Among 15 crystals of three elements, one is sought with a refractive index of 2.564, within 0.040. Since each refractive index must be calculated with PBE in VASP, the candidates are taken one by one. Values of the band gap from earlier calculations are available for all candidates and are listed below.

| candidate | band gap (eV) |
|---|---|
| ZrCoSb (half-Heusler) | 1.1 |
| HfSiO4 (F-43m) | 4.8 |
| Mg3Te2Se (P3m1) | 1.8 |
| ZnBeSe2 (I-42d) | 2.4 |
| CsTlI2 (P-3m1) | 2.9 |
| InB3N4 (P-43m) | 3.4 |
| HfSi3O8 (P3) | 5.0 |
| Rb4SeS (P4/mmm) | 1.8 |
| Rb2SnBr6 (Fm-3m) | 1.3 |
| ZrTiO4 (I4_1/amd) | 3.4 |
| KYO2 (R-3m) | 4.0 |
| MgZnSe2 (P-4m2) | 1.7 |
| Al5GaN6 (R3) | 3.6 |
| K2AgP (Cmcm) | 1.2 |
| Rb2GeF6 (P-3m1) | 5.8 |

In earlier results for crystals of three elements, the band gap and the refractive index mostly move in opposite directions: a larger band gap goes with a lower refractive index. This is used to select the next candidate.

The calculation for CsTlI2, the first candidate, yields 1.917.

The result falls short of the target. The next candidate therefore has a smaller band gap: Rb2SnBr6 (1.3 eV), which gives 1.807.

For Rb2SnBr6, the value moved away from the target, contrary to the rule of thumb. Evidently the band gap does not decide the outcome alone, and the search goes on. Since the value lies below the target, ZrCoSb follows, with its smaller band gap of 1.1 eV. It yields 4.317.

The result exceeds the target. The next candidate therefore has a larger band gap: K2AgP (1.2 eV), which gives 2.540.

This crystal is therefore the one that was sought, and the search ends here.